To find the pressure at which Hf2TaVSi4 (Pmmm) has a volume per atom of 15.0 Å³ (within 0.1 Å³), I ran PBEsol calculations in VASP 6.6.1. Runs are restricted to the following settings: 0, 3, 6 and 12 GPa.

At 12 GPa, the first calculation gives 14.5 Å³. So far the value is too low. The next setting follows from the fact that pressure lowers the volume per atom, which points to 3 GPa. Its result is 15.2 Å³. A linear estimate from the last two points puts the target near 5.6 GPa. The closest setting that can be run is 6 GPa, and it gives 14.9 Å³. That is within the tolerance, so the search stops here.